**On the share of Sc replaced by Al required for a given formation energy of Sc3InN4 (C2/m)**

At which share of Sc replaced by Al does the formation energy of Sc3InN4 (C2/m) come to −1.34 eV/atom, within 0.03 eV/atom? Calculations with PBE, carried out in VASP, are used to answer this. A run may be performed at each of the settings 0, 33.3, 66.7 and 100 %, but at no other setting.

The search begins at 66.7 %, where the result is −0.86 eV/atom.
This value is too high. Since a single run does not show in which direction to move, a second run is made at 33.3 %. It gives −1.07 eV/atom.
The last step went in the right direction but not far enough, so the next run is made further on, at 0 %. It gives −1.33 eV/atom.
This result is acceptable within the tolerance, which ends the search.

A complete list of the runs, given in the order in which they were performed, is provided in the table below.

```
share replaced (%)	formation energy (eV/atom)
66.7	-0.86
33.3	-1.07
0	-1.33
```